This section identifies which of 11 crystals of space group P-42m has a lattice parameter a of 4.435 Å, within 0.070 Å. The lattice parameter a is calculated for one candidate at a time with PET-MAD-S 1.6 in UPET. Already known for all candidates is the mean atomic mass, shown in the table below.

| candidate | mean atomic mass (u) |
|---|---|
| Si14GeSn | 37 |
| ScAl5Ga2N8 | 27 |
| AlGa2InAs4 | 73 |
| Si14GePb | 42 |
| Ga4Sb2AsP | 79 |
| YGa6InN8 | 46 |
| YAl2GaN4 | 34 |
| BaNaGaIn2P4 | 65 |
| Cu2AuAsTe4 | 114 |
| TaNbCu6Te8 | 105 |
| Al5Ga2AsN8 | 29 |

For crystals of space group P-42m, previous results show a larger lattice parameter a in most cases where the mean atomic mass is higher. This relation directs the search.

The search begins with AlGa2InAs4, whose lattice parameter a comes out as 5.779 Å. Since the result is too high, ScAl5Ga2N8 is chosen next for its lower mean atomic mass (27 u). Its calculation yields 4.458 Å. With its result inside the tolerance, this crystal is the one sought, and no further candidates are examined.